At which share of Ca replaced by Zn does the mean nearest-neighbour distance of CaTe (NiAs type) come to 3.21 Å, within 0.02 Å? We run PET-OMat-S calculations in UPET 0.3.1 to find out. At present the workflow accepts just the settings 0, 33.3, 50, 83.3 and 100 %.

The first run, at 33.3 %, gives 3.11 Å.

This is too low, and one run does not show which way to go, so we make a second run at 83.3 %. It gives 2.91 Å.

The last two runs define a straight line that meets the target at roughly 8 %. We take 0 %, the nearest available setting, and obtain 3.22 Å.

This lies within the tolerance, and the search closes after three runs.